## Finding the strain along [110] under uniaxial stress that gives AlRu (CsCl type) a target transverse strain

At what strain along [110] under uniaxial stress does AlRu (CsCl type) reach a transverse strain of 0.43 %, to within 0.04 %? Calculations with PBEsol in the unnamed plane-wave code can settle this. The choice is limited to -1.6, -0.8, +0.8 and +1.6 %, so any answer has to be one of those.

A first calculation at +0.8 % comes out at −0.21 %.

The value so far is too low. Since a crystal that is stretched in one direction usually shrinks across it, the next setting to try is −1.6 %, and that gives 0.44 %. The result is within the tolerance around the target, which ends the search after two runs.